### Finding the strain along [1-100] under uniaxial stress at which WMoSe2S2 (P-6m2) reaches a target band gap

This section determines which strain along [1-100] under uniaxial stress brings the band gap of WMoSe2S2 (P-6m2) to 0.745 eV within 0.007 eV, using GLLB-SC in GPAW. Structural relaxation preceded these calculations and was performed with r2SCAN+D3(BJ). Calculations are available only at -0.5, 0, +0.5 and +1 %.

At +0.5 %, the starting point, the value is 0.691 eV.

The value falls short of the target, but one run alone does not reveal the direction to go. A second run at -0.5 % gives 0.788 eV.

From a linear estimate through the last two points, the target lies at about -0.06 %. The next run therefore uses 0 % and gives 0.742 eV.

This meets the target 0.745 eV within the tolerance, and no further run is needed.